Calculations with PBE in the unnamed plane-wave code were used to determine the isotropic strain at which the shortest interatomic distance of SnTe (rock salt) reaches 3.27 Å, within 0.01 Å. No settings other than -1, -0.5, 0, +0.5, +1, +1.5, +2, +2.5 and +3 % were considered in the calculations.

The first run, at +0.5 %, gives 3.22 Å. The next run used +2.5 %, which gave 3.29 Å. This setting was chosen on the side indicated by physics, since stretching the lattice lengthens the bonds and the preceding value was too low. By a linear estimate from the last two runs, the target lies at about +1.93 %. The run is made at the nearest available setting, +2 %, and gives 3.27 Å. This value lies within the tolerance, so the search was concluded after three runs.

The following table lists every run described above, in the order of execution.

```
strain (%)  shortest distance (Å)
0.5                          3.22
2.5                          3.29
2                            3.27
```